At which biaxial strain in the (001) plane does the mean nearest-neighbour distance of AlN (rock salt) come to 1.97 Å? We accept results within 0.01 Å. The calculations use PBE in VASP. The runs are limited to -3, -2, -1 and 0 %.

We begin with a run at 0 %. It gives 2.03 Å.
It is known that stretching a crystal usually moves its atoms apart. The current value is too high, so the next setting was -2 %. This run gave 1.99 Å.
A linear estimate from the last two runs gives about -3.0 %. The closest setting we have is -3 %. The run there gives 1.97 Å.
So the target of 1.97 Å is met within the tolerance. It took three runs.